# Finding the biaxial strain in the (001) plane that gives Mo4Te3Se2S3 (Pm) a target band gap

For Mo4Te3Se2S3 (Pm), the biaxial strain in the (001) plane is varied until the band gap reaches 0.44 eV within 0.01 eV. All runs use PBE+D3(BJ) in GPAW. Calculations can be performed at 0, +1, +2 and +3 % only.

The search starts at 0 %, where the result is 0.59 eV. With the first run at an end of the range and its value too high, only one direction is left to explore. The workflow continues with +2 %: 0.44 eV. That lies within the tolerance, which ends the search.